The task is to find which of 8 crystals of space group Pn-3m has a formation energy of -0.297 eV/atom, within 0.020 eV/atom. The formation energy is computed with SevenNet-0 in SevenNet, one candidate at a time.

Earlier calculations give the following values of mean nearest-neighbour distance for the candidates:

| candidate | mean nearest-neighbour distance (Å) |
|---|---|
| V2MnGa2Ni3 | 2.5026 |
| Mg3P2 | 2.6195 |
| Zn3P2 | 2.4743 |
| Cd3Bi2 | 3.0400 |
| Mg3As2 | 2.6940 |
| Mg3Bi2 | 2.9721 |
| Sn3Bi2 | 3.1819 |
| Mg3Sb2 | 2.8730 |

For crystals of space group Pn-3m, previous results indicate that the formation energy mostly rises with the mean nearest-neighbour distance: a larger mean nearest-neighbour distance tends to mean a higher formation energy. The choice of candidate follows this trend.

The calculation for Sn3Bi2, our first candidate, returns 0.126 eV/atom. Too high. We move to a crystal with a smaller mean nearest-neighbour distance, namely Mg3As2 (2.6940 Å), which gives -0.503 eV/atom. According to a straight line through the two most recent results, the target corresponds to a mean nearest-neighbour distance of about 2.8538 Å. The candidate closest to this value is Mg3Sb2, with 2.8730 Å, and it produces -0.281 eV/atom. This crystal meets the target of -0.297 eV/atom within the tolerance, so it is the one we were looking for, found after three runs.